## Choosing among crystals of space group Cmcm by minimum optical phonon frequency

The task is to find, among 13 crystals of space group Cmcm, one with a minimum optical phonon frequency of 200 cm⁻¹ within 6 cm⁻¹. Candidates are calculated one after another using PET-OMAD-S in UPET. Earlier calculations have already provided the mean nearest-neighbour distance for all the candidates, which are listed here.

```
candidate  mean nearest-neighbour distance (Å)
BaSn                                      3.27
NbB                                       2.14
ZrPt                                      2.75
Li2RuSb2                                  2.74
TiSi                                      2.46
CaSn                                      3.06
SrSn                                      3.17
Cu2AuSn                                   2.67
ZrSi2                                     2.57
InI                                       3.20
TiAl2                                     2.72
Zr2HfN3                                   2.24
SrPb                                      3.27
```

In earlier results for crystals of space group Cmcm, crystals with a larger mean nearest-neighbour distance have usually had a lower minimum optical phonon frequency. The search makes use of this trend.

1. Our first candidate, SrSn, gives 54 cm⁻¹.
2. This is too low, so the next candidate should have a smaller mean nearest-neighbour distance: Zr2HfN3, with 2.24 Å. It gives 130 cm⁻¹.
3. The value lies below the target, and the next choice is therefore NbB, with a smaller mean nearest-neighbour distance of 2.14 Å. Its result is 202 cm⁻¹.

As this falls within the tolerance, the search ends with this crystal, after three runs in total.